# Crystals that contain iron: selection by longitudinal speed of sound

This section searches 11 crystals that contain iron for a crystal with a longitudinal speed of sound of 4.324 km/s, allowing a deviation of 0.060 km/s. Calculations with EAM in LAMMPS are carried out for one candidate after another.

Each candidate's mean atomic mass is known beforehand and appears in the following table.

| candidate | structure | mean atomic mass (u) |
|---|---|---|
| FeNi6 | C2/m | 58.29 |
| Fe3Ni5Pt4 | Pmmm | 103.44 |
| Fe2PdPt5 | I4/mmm | 149.19 |
| Fe2CoNi | P4/mmm | 57.33 |
| FeNi2Au | Pmma | 92.55 |
| FeMo2 | P-3m1 | 82.58 |
| FeCoNiPt | Pm | 92.14 |
| FeMo3 | Fm-3m | 85.92 |
| Fe3Ni4Pd4Pt | Pmm2 | 85.26 |
| FeCoNi2 | R-3m | 58.04 |
| Fe3Co2Pt | P-3m1 | 80.08 |

Among crystals that contain iron, a higher mean atomic mass has mostly gone with a lower longitudinal speed of sound in earlier results, and the search makes use of this.

Starting with FeNi6, the search obtains a longitudinal speed of sound of 5.549 km/s.

This is too high, so the next candidate should have a higher mean atomic mass: Fe3Ni5Pt4, with 103.44 u. It gives 4.300 km/s.

Since this result is within the tolerance of the target value, the search among the candidates is complete.